The minimum optical phonon frequency of GaCuSe2 (I-42d) should come to 47 cm⁻¹, within 1 cm⁻¹. I searched for the pressure that does this, using SevenNet-l3i5 in SevenNet 0.13.0. The calculations can only be done at 0, 2, 4 and 6 GPa, so those are the values to pick from.

I started at 4 GPa. That gave 52 cm⁻¹.

The value was too high. With one point I didn't know the direction, so I tried 0 GPa. That gave 60 cm⁻¹.

Drawing a straight line through the last two points gives about 6.5 GPa. The closest I could run was 6 GPa, which gave 47 cm⁻¹.

This lies within the tolerance of the target. The search took three runs.